The goal is a density of states near the Fermi level of 0.217 states/eV per atom, within 0.030 states/eV per atom, among 8 crystals that contain titanium. Each candidate is calculated in turn, using MN15-L in VASP. Structural relaxation was done separately, with r2SCAN.

For guidance, the known mean atomic mass of every candidate is listed here.

```
candidate         mean atomic mass (u)
TiAu (P4/nmm)                   122.42
Ti2N (I4_1/amd)                  36.58
TiHg (P4/nmm)                   124.23
TiPd (P4/nmm)                    77.14
TiPt (P4/nmm)                   121.47
TiPd (Pmma)                      77.14
TiO (P-62m)                      31.93
TiMo2SiC4 (P3m1)                 39.49
```

For crystals that contain titanium, earlier results mostly pair a higher mean atomic mass with a higher density of states near the Fermi level. Candidates are picked with this in mind.

For TiHg, the first candidate, the result is 0.521 states/eV per atom. With the result too high, we turn to TiPd (P4/nmm), which has a lower mean atomic mass (77.14 u). Result: 0.885 states/eV per atom. With TiPd (P4/nmm), the value moved away from the target despite the rule of thumb. Since mean atomic mass does not settle it alone, the search continues. With the result too high, we turn to TiO, which has a lower mean atomic mass (31.93 u). Result: 0.089 states/eV per atom. The linear estimate from the last two results is a mean atomic mass of about 39.20 u. TiMo2SiC4, with 39.49 u, is nearest among those left and gives 0.224 states/eV per atom. With this result, the crystal that was looked for is found after four runs.